Among 16 films with (010) faces that contain selenium, the one with a surface energy of 0.228 J/m², within 0.010 J/m², was sought by calculating one candidate after another with PBEsol in VASP.

The following table gathers the mean nearest-neighbour distance of the candidates, taken from earlier calculations.

| candidate | crystal structure | film | mean nearest-neighbour distance (Å) |
|---|---|---|---|
| Sb4Te3Se3(010) | C2/m | 4.2 Å | 2.642 |
| SnPb2TeSe2(010) | Imm2 | 12.4 Å | 2.887 |
| ZnCd2SeS2(010) | Imm2 | 12.1 Å | 2.395 |
| MgCd2Te2Se(010) | Cm | 11.2 Å | 2.645 |
| Sn2Pb3Te3Se2(010) | Imm2 | 12.5 Å | 2.941 |
| Cd4Te2SeS(010) | Cm | 11.0 Å | 2.598 |
| ZnCdSeS(010) | Pmc2_1 | 21.1 Å | 2.408 |
| BiSbSe3(010) | Cc | 11.2 Å | 2.679 |
| MgCdSe2(010) | Pmn2_1 | 8.5 Å | 2.564 |
| Pb3TeSe2(010) | P2_1/m | 6.6 Å | 2.814 |
| Bi3SbTe4Se2(010) | Cm | 4.3 Å | 2.727 |
| Mg3Se2S(010) | Cmc2_1 | 3.6 Å | 2.408 |
| Sb4Te5Se(010) | Cm | 4.2 Å | 2.722 |
| Sn2Sb2Te4Se(010) | Cm | 9.1 Å | 2.861 |
| Mg4TeSe3(010) | Cm | 6.4 Å | 2.546 |
| Zn2SeS(010) | Pmc2_1 | 20.2 Å | 2.343 |

The choice of candidates was guided by a trend seen earlier for films with (010) faces that contain selenium: where the mean nearest-neighbour distance is larger, the surface energy is mostly lower.

1. For Zn2SeS(010), the first candidate, the calculated surface energy is 0.396 J/m².
2. To bring the value down, the search moves to a larger mean nearest-neighbour distance and takes Sb4Te3Se3(010) (2.642 Å), which gives 0.234 J/m².

The value is close enough to 0.228 J/m² to identify this crystal as the one sought, after two runs.